For Al2Ga3InN6 (Pm), we search for the strain along [010] under uniaxial stress that brings the volume per atom to 12.143 Å³ within 0.008 Å³. Each run is a SevenNet-l3i5 calculation in SevenNet 0.13.0. Only the settings -1, 0, +1 and +2 % can be computed, and the search is restricted to these values.

We start at −1 % and obtain 11.977 Å³. The result so far is too low, and stretching a crystal usually gives it more volume. On that basis the search continues with +1 %, which returns 12.088 Å³.

From the last two runs, a linear estimate gives about +2.0 %. At +2 %, the nearest available setting, the result is 12.139 Å³. Since this is within the tolerance, we stop here.